This search looks for the biaxial strain in the (0001) plane at which the mean nearest-neighbour distance of GeBiSb3Te7 (P3m1) equals 3.061 Å, with a tolerance of 0.002 Å. The calculations are done with rev-vdW-DF2 in Quantum ESPRESSO. Calculations are available only at 0, +1, +2 and +3 %.

The search begins at 0 %, which gives 3.043 Å. The current result is too low, and stretching a crystal usually moves its atoms apart. This points to +1 % as the next setting. The run there gives 3.054 Å.

A straight line through the last two runs reaches the target at about +1.6 %. The nearest available setting is +2 %, which gives 3.065 Å. The target of 3.061 Å falls between the results of the neighbouring settings +1 % and +2 %. Both results lie outside the tolerance, so no setting is found. Of the two, +2 % comes closest, with 3.065 Å. Interpolating linearly gives about +1.6 %.